## Step by step: setting the density of TiMn2 (P6_3/mmc) with the strain along [1-100] under uniaxial stress

For TiMn2 (P6_3/mmc), we want to find the strain along [1-100] under uniaxial stress at which the density comes to 7.175 g/cm³, within 0.005 g/cm³. We answer this with calculations using PBEsol in VASP 6.6.1. Before we look for an answer, keep in mind that calculations can only be run at a fixed set of settings, namely -3, -1.5, 0, +1.5 and +3 %.

Our first calculation is at +1.5 %, and the result is 7.153 g/cm³.

At this point the result is too low. Here a basic fact helps us: stretching a crystal usually lowers its density. Following it, we choose 0 % for the next run and obtain 7.177 g/cm³.

That result lies within the tolerance, and we can stop here. The search took two runs.